Crystals that contain aluminium with a prescribed minimum direct gap

The question is which of 10 crystals that contain aluminium has a minimum direct gap of 8.7 eV, within 0.2 eV. The minimum direct gap is calculated with PBE0@PBE in GPAW 26.7.0, one candidate at a time. The geometries come from an earlier relaxation with PBEsol.

The table gives the known mean atomic mass of each candidate.

| candidate | structure | mean atomic mass (u) |
|---|---|---|
| AlAsO4 | P3_121 | 27.7 |
| Al2GaSb2As | Cm | 73.7 |
| AlInO3 | R32 | 38.0 |
| BaAlGaCl2O3 | P-62c | 44.1 |
| MgZnAl4O8 | F-43m | 23.3 |
| GaAlAs2 | P-4m2 | 61.6 |
| LaLuAl2O6 | I-42m | 46.4 |
| AlInO3 | R3 | 38.0 |
| SrHfAl2O6 | P4/mmm | 41.6 |
| AlNO4 | P3_221 | 17.5 |

For crystals that contain aluminium, earlier results show that a higher mean atomic mass mostly goes with a smaller minimum direct gap, and this guides the choice. Starting with MgZnAl4O8, the result is 7.1 eV. This result is too low, so a crystal with a lower mean atomic mass is taken next: AlNO4, with a mean atomic mass of 17.5 u. It gives 8.7 eV. The result meets the target of 8.7 eV within the tolerance, so this is the crystal sought.